To determine which of 11 point defects in crystals that contain lutetium has a defect formation energy of 3.60 eV (tolerance 0.70 eV), successive SevenNet-l3i5 calculations were performed in SevenNet, one candidate at a time.

The table below gives the maximum shift of a host atom of every candidate as known from previous calculations.

```json
[
  {"candidate": "LuY3O6", "crystal structure": "R3", "defect": "F interstitial, cell of 31 atoms", "max. shift of a host atom (Å)": 0.25},
  {"candidate": "LuYF6", "crystal structure": "P2/m", "defect": "Y vacancy, cell of 31 atoms", "max. shift of a host atom (Å)": 1.76},
  {"candidate": "LuS", "crystal structure": "rock salt", "defect": "B interstitial, cell of 33 atoms", "max. shift of a host atom (Å)": 1.04},
  {"candidate": "Lu4NbAlO10", "crystal structure": "Cc", "defect": "O vacancy (site 5 of 10), cell of 31 atoms", "max. shift of a host atom (Å)": 1.08},
  {"candidate": "LaLuY2O6", "crystal structure": "P3m1", "defect": "O vacancy (next to 3 La, 6 O and 3 Y), cell of 29 atoms", "max. shift of a host atom (Å)": 0.17},
  {"candidate": "LuScTa2O8", "crystal structure": "C2", "defect": "Ta vacancy (site 1 of 2), cell of 23 atoms", "max. shift of a host atom (Å)": 0.41},
  {"candidate": "LuYB4C4", "crystal structure": "P4/m", "defect": "Y-on-Lu antisite, cell of 40 atoms", "max. shift of a host atom (Å)": 0.03},
  {"candidate": "LuIr", "crystal structure": "CsCl type", "defect": "Lu vacancy, cell of 31 atoms", "max. shift of a host atom (Å)": 0.14},
  {"candidate": "LuMg6Sc", "crystal structure": "P-6m2", "defect": "Mg vacancy (site 2 of 2), cell of 23 atoms", "max. shift of a host atom (Å)": 0.13},
  {"candidate": "LuYSi2O7", "crystal structure": "C2", "defect": "O interstitial, cell of 34 atoms", "max. shift of a host atom (Å)": 1.00},
  {"candidate": "LuGaO3", "crystal structure": "Cm", "defect": "Ga vacancy (4-fold site), cell of 29 atoms", "max. shift of a host atom (Å)": 0.49}
]
```

In previous work on point defects in crystals that contain lutetium, crystals with a larger maximum shift of a host atom were found for the most part to have a higher defect formation energy. This observation informed the order in which candidates were examined.

1. The Mg vacancy in LuMg6Sc was calculated first, with a defect formation energy of 1.11 eV.
2. With the result below the target, the search moved to the Ta vacancy in LuScTa2O8, whose maximum shift of a host atom is larger at 0.41 Å, and obtained 16.22 eV.
3. Fitting a straight line to the last two results suggests a maximum shift of a host atom of roughly 0.18 Å. The O vacancy in LaLuY2O6, at 0.17 Å, is the closest of the candidates left and gave 6.88 eV.
4. A linear estimate based on the two latest results puts the target near a maximum shift of a host atom of 0.09 Å. The nearest remaining candidate is the Lu vacancy in LuIr, with 0.14 Å, which yielded 1.90 eV.

The search was therefore concluded without a match. The results, taken together with the guiding rule, place the maximum shift of a host atom of the sought crystal between 0.14 Å and 0.17 Å, whereas no remaining candidate lies in that interval. Of the crystals examined, the Lu vacancy in LuIr came nearest, with 1.90 eV.